Search over share of Te replaced by S for a target density of LaTe (rock salt)

For LaTe (rock salt), the share of Te replaced by S is varied until the density comes to 6.768 g/cm³, within 0.050 g/cm³. The calculations use WC in Quantum ESPRESSO 7.5. No settings other than 0, 33.3, 66.7 and 100 % can be run.

Starting at 33.3 % gives 6.462 g/cm³. The value is too low, and a single point gives no direction. A second run at 66.7 % gives 6.127 g/cm³. From the last two runs, a linear estimate gives roughly 3 %. The closest setting that can be used is 0 %. It yields 6.751 g/cm³. This is within the tolerance, and the search ends after three runs.